We wanted to find the biaxial strain in the (110) plane at which the maximum zone-centre phonon frequency without LO shift of CsI (CsCl type) came to 52.3 cm⁻¹, within 1.0 cm⁻¹, and answered this with PBE calculations in VASP. Only -3.6, -2.4, -1.2 and 0 % were open to calculation, so the answer had to be chosen from among these values.

The search started with a run at 0 %, which gave 46.2 cm⁻¹. With the first run at the end of the available range and its result too low, every remaining candidate lay on one side. We took −2.4 % next and obtained 59.8 cm⁻¹. From the last two runs, a linear estimate put the target at about −1.1 %. The nearest setting we could use was −1.2 %. It gave 52.9 cm⁻¹. With the result inside the tolerance around the target of 52.3 cm⁻¹, the search finished after three runs.